For NiPtSi2 (Pmc2_1) we are looking for the strain along [010] under uniaxial stress that gives a mean nearest-neighbour distance of 2.345 Å, with a tolerance of 0.001 Å. The calculations use PBE in VASP. The settings we can run are -2, -1, 0, +1 and +2 %, and those are the only ones available to us.

A first run at 0 % gives 2.338 Å. The result is too low. It helps to recall that stretching a crystal usually moves its atoms apart. Following that, we try +1 %, which gives 2.342 Å. Putting a straight line through the last two results puts the target at roughly +1.8 %. The closest setting is +2 %, and there we get 2.345 Å. That is within the tolerance, and the search stops after three runs.